**Crystals of space group P4/mmm: search for a prescribed density**

The aim is to identify which of 14 crystals of space group P4/mmm has a density of 20.085 g/cm³, within 0.500 g/cm³. The density is calculated for one candidate at a time, using r2SCAN in the unnamed plane-wave code.

For all candidates, the mean atomic mass is available in advance. The values are as follows.

```
candidate	mean atomic mass (u)
K2PtCl4	59.30
FeSi2	37.34
Al7Si	27.12
MgZr2BrN3	46.95
InSb2BrO4	62.78
Mg5ZnS6	31.61
AlGaIr2	120.29
CePrH6	35.88
Al7Sn	38.45
Nb3Al5	51.70
MgZrAl2O6	26.55
SrNb2PbO6	57.66
NiIr3	158.84
BaCuO2	58.22
```

Earlier results for crystals of space group P4/mmm show that those with a higher mean atomic mass mostly have a higher density. This relation is used to guide the choice of candidates.

Nb3Al5 is taken as the first candidate. The calculated density is 5.280 g/cm³. The value lies below the target. The search therefore moves to NiIr3, whose mean atomic mass of 158.84 u is higher, and obtains 19.813 g/cm³. This crystal is therefore the one sought, and the search ends after two runs.